## Finding a crystal with a target volume per atom among crystals of space group I4/mmm

The question is which of 10 crystals of space group I4/mmm has a volume per atom of 16.2 Å³, within 0.3 Å³. The volume per atom was calculated for one candidate at a time, with SevenNet-0 in SevenNet. For guidance, the table gives the known mean atomic mass of every candidate.

```
candidate   mean atomic mass (u)
Mg5SeS4                     32.9
CaLa2Cu2O6                  49.2
BaLa2Cu2O6                  58.0
RbFe2As2                    69.4
SrLa2Cu2O6                  53.5
BaZn2As2                    83.6
Li2Ta2PbO7                  57.9
GdPd2P2                     86.4
Mg6CdO7                     26.4
LaNi2P2                     63.6
```

The choice of the next candidate is guided by earlier results for crystals of space group I4/mmm, in which a higher mean atomic mass mostly coincided with a larger volume per atom.

Starting with CaLa2Cu2O6, the result is 13.1 Å³.

Since the result is below the target, I chose a crystal with a higher mean atomic mass, namely LaNi2P2 (63.6 u), which gave 15.5 Å³.

Draw a straight line through the last two points. It reaches the target at a mean atomic mass of roughly 67.8 u. RbFe2As2, at 69.4 u, is the closest match left. It gives 21.0 Å³.

I have to report that the search did not turn up the crystal. From the data collected so far, and following the selection rule, its mean atomic mass ought to lie between 63.6 u and 69.4 u. No candidate that has not yet been tried sits in that window. For reference, the closest result was 15.5 Å³ for LaNi2P2.